**Which of the crystals of space group Pm has the wanted band gap**

Task: among 10 crystals of space group Pm, find one with a band gap of 1.92 eV, within 0.10 eV. Each candidate is calculated in turn with HSE06 in the unnamed plane-wave code. The crystal structures were relaxed beforehand with a different method, r2SCAN.

The candidates and their known mean atomic mass are listed here.

```
candidate    mean atomic mass (u)
AlIn5Sb4As2                103.16
Li2YSbTe3Se                 85.79
TaNbP2O10                   35.41
TaNbSb2O10                  48.38
Si3GeSn2N8                  36.17
HfMoO5                      50.63
TaNbBi2O10                  60.84
TaNbAs2O10                  41.69
Si5SnAs8                    61.32
HfTi2VO8                    37.76
```

The rule for crystals of space group Pm is simple. A higher mean atomic mass mostly comes with a smaller band gap. So mean atomic mass guides the search.

1. Start with Si3GeSn2N8. The result is 3.42 eV.
2. That is too high. So a crystal with a higher mean atomic mass is next: Si5SnAs8, with 61.32 u. It gives 0.00 eV.
3. A straight line through the last two results puts the target at a mean atomic mass of about 47.20 u. Of those left, TaNbSb2O10 comes nearest, with 48.38 u. It gives 3.02 eV.
4. A linear estimate from the last two results gives a mean atomic mass of about 53.09 u. The closest remaining candidate is HfMoO5 (50.63 u). Its result is 1.86 eV.

This crystal matches the target. The search ends.